The aim is to find the strain along [001] under uniaxial stress at which the band gap of AlB2AsP2 (I-4m2) reaches 0.453 eV, within 0.005 eV. This is determined by calculations with PBEsol in Quantum ESPRESSO 7.5. Calculations are available only at 0, +0.5, +1 and +1.5 %.

Starting at +0.5 % gave 0.416 eV.

The value falls short of the target, and with a single point the direction of change is unknown. A second calculation at +1.5 % gave 0.349 eV.

A linear estimate from the last two results places the target near −0.05 %. The closest available setting is 0 %, which gave 0.451 eV.

The target of 0.453 eV is thereby met within the tolerance, and the search was stopped.